Among 12 crystals that contain aluminium, which one reaches a minimum direct gap of 2.73 eV within 0.20 eV? The minimum direct gap is calculated for a single candidate at a time, using PBEsol0 in PySCF. The geometries were not relaxed in this step, but earlier with PBEsol.

The mean atomic mass needs no new calculation. The values for all candidates are these:

| candidate | structure | mean atomic mass (u) |
|---|---|---|
| AlIn3As3P | P3m1 | 78.4 |
| LaAlAsP | P3m1 | 67.9 |
| AlBAs2 | R3m | 46.9 |
| AlN | rock salt | 20.5 |
| AlGa3Sb2As2 | P-4m2 | 78.7 |
| ScAlN2 | P3m1 | 25.0 |
| InAlN2 | P3m1 | 42.5 |
| AlInAsP | P3m1 | 61.9 |
| GaAl3N4 | P-43m | 25.8 |
| Al2AsP | R3m | 40.0 |
| Al2GaN3 | P-3m1 | 27.6 |
| GaAlSb2 | P3m1 | 85.1 |

Among crystals that contain aluminium, a higher mean atomic mass has mostly gone together with a smaller minimum direct gap in earlier results. This helps us decide which candidate to try.

The first candidate is ScAlN2, and its minimum direct gap comes out as 5.29 eV.

Too high, so we move to a higher mean atomic mass and try AlInAsP (61.9 u). Its result is 2.08 eV.

The straight line through the last two results meets the target at a mean atomic mass of about 54.4 u, so AlBAs2, with 46.9 u, comes next. It gives 1.92 eV.

The result for AlBAs2 moved away from the target, against the rule of thumb, so the mean atomic mass is not all that counts. We carry on with the search. To bring the result up, we choose Al2AsP, whose mean atomic mass is lower at 40.0 u. The calculation gives 3.66 eV.

A straight line through the last two results puts the target at a mean atomic mass of about 43.7 u. Of the candidates left, InAlN2 comes nearest (42.5 u), and it gives 2.72 eV.

The value agrees with the target within the tolerance, and the search is complete after five runs.